# Locating the strain along [001] under uniaxial stress at which Zr2CN (P4/mmm) reaches a set Fermi velocity

The aim is to find the strain along [001] under uniaxial stress at which Zr2CN (P4/mmm) has a Fermi velocity of 7.916 ×10⁵ m/s, to within 0.008 ×10⁵ m/s. Calculations use PBEsol in Elk 10.4.9. The available runs cover -3, -1.5, 0, +1.5 and +3 % and no other settings.

The search begins at +1.5 %, which gives 7.933 ×10⁵ m/s. Too high, but a single run does not tell us the direction. At +3 % the result is 7.914 ×10⁵ m/s.

That meets the target of 7.916 ×10⁵ m/s within the tolerance. The search ends after two runs. Exactly 7.916 ×10⁵ m/s would occur at about +2.84 %, interpolated between the runs.